To find where the mean nearest-neighbour distance of CdTe (zinc blende) equals 2.8676 Å within 0.0005 Å, we vary the biaxial strain in the (111) plane and calculate each setting with PBE in VASP. We compute this quantity only at -1, 0, +1 and +2 %.

A first calculation at 0 % gives 2.8663 Å.

Because stretching a crystal usually moves its atoms apart and the present value is too low, we choose +1 % as the next setting. It gives 2.8690 Å. The results for 0 % and +1 % enclose the target of 2.8676 Å, but the available settings do not allow a closer approach. The nearest result comes from 0 % and equals 2.8663 Å. Linear interpolation gives an estimate of about +0.5 % for the target.